Choosing the pressure for a desired lattice parameter a in LiH (rock salt)

At which pressure does the lattice parameter a of LiH (rock salt) come to 3.82 Å, within 0.02 Å? This is determined here with r2SCAN+D3(BJ) calculations carried out in GPAW. The calculations are possible at the settings 0, 5, 10 and 20 GPa and at no others.

The first calculation, at 0 GPa, gives 3.97 Å. So far the value is too high. Since pressure usually shortens the lattice parameters, the next setting should lie on the side that corrects this, and 5 GPa was chosen. It gave 3.82 Å. The value now agrees with the target of 3.82 Å within the tolerance, and the search is complete after two runs.